### Choosing among crystals that contain carbon by minimum direct gap

The task is to find, among 12 crystals that contain carbon, one with a minimum direct gap of 2.495 eV within 0.200 eV. Candidates are calculated one after another using HSEsol in VASP. Structural relaxation was done beforehand, with PBE.

Each candidate is listed below together with its mean atomic mass, which is known in advance.

| candidate | structure | mean atomic mass (u) |
|---|---|---|
| K2CO3 | C2/c | 23.0 |
| GeC | R-3m | 42.3 |
| SrC2 | I4/mmm | 37.2 |
| K4PbTeC | R3m | 71.9 |
| Al2CO | P-6m2 | 20.5 |
| Al2CS | R3m | 24.5 |
| Al4C3 | R-3m | 20.6 |
| TiSi2C3 | P3m1 | 23.3 |
| GeC2O6 | C222 | 21.4 |
| SiCO4 | I-4 | 17.3 |
| HfSiC2 | Pm | 57.6 |
| BaCd2TeC | P3m1 | 100.4 |

In earlier results for crystals that contain carbon, crystals with a higher mean atomic mass have usually had a smaller minimum direct gap. The search makes use of this trend.

1. The search begins with K2CO3, for which the result is 5.446 eV.
2. Since the value is too high, we try GeC, whose mean atomic mass is higher at 42.3 u. The result is 2.402 eV.

That matches the target of 2.495 eV within the tolerance, and the search is complete after two runs.